Finding the share of Pd replaced by Ru that gives Pd (fcc) a set shear modulus

At which share of Pd replaced by Ru does the shear modulus of Pd (fcc) come to 96 GPa? We accept results within 8 GPa. The calculations use PBEsol in VASP. Only the following settings are possible for the runs: 0, 25, 50, 75 and 100 %.

We begin with a run at 50 %. It gives 128 GPa. This is above the target. We cannot yet tell which way to move. A second run at 25 % gives 99 GPa. This result is within the tolerance. The search took two runs in total.